The task is to find which of 8 crystals of space group P6_3/mmc comes to a band gap of 0.718 eV, allowing 0.060 eV. The candidates are calculated with PBE+D4 in CP2K 2026.2, one at a time. The crystal structures used here had been relaxed beforehand with a different method, PBEsol.

The following table gives the mean atomic mass of all candidates, which is known beforehand.

| candidate | mean atomic mass (u) |
|---|---|
| LiAgF2 | 38.20 |
| RbLiSe2 | 62.59 |
| K5AuAs2 | 67.79 |
| Ag | 107.87 |
| NaLiSe2 | 46.97 |
| CsLiSe2 | 74.45 |
| KLiSe2 | 51.00 |
| LiO | 11.47 |

Among crystals of space group P6_3/mmc, the band gap has mostly been found to decrease as the mean atomic mass becomes higher in earlier results, so this helped decide which candidate to try next.

1. Starting with K5AuAs2, the band gap comes out as 0.421 eV.
2. Since the result is below the target, a crystal with a lower mean atomic mass is chosen next. This is KLiSe2, whose mean atomic mass is 51.00 u, and it gives 0.745 eV.

This matches the target of 0.718 eV within the tolerance, so the search among the crystals ends here.